### Target in-plane stress of Zr2HfTiN4 (Pmm2): search over biaxial strain in the (001) plane

The biaxial strain in the (001) plane at which the in-plane stress of Zr2HfTiN4 (Pmm2) comes to 11.135 GPa, within 1.000 GPa, is sought. Calculations were performed with PBEsol in Quantum ESPRESSO. No settings other than -2, -1, +1 and +2 % were considered in the calculations.

At +1 %, the first run yields 5.680 GPa.

The next run used +2 %, which gave 10.827 GPa. This setting was chosen on the side indicated by physics, since more stretching needs more tensile stress and the preceding value was too low. The target of 11.135 GPa is met at +2 %, with 10.827 GPa, after two runs.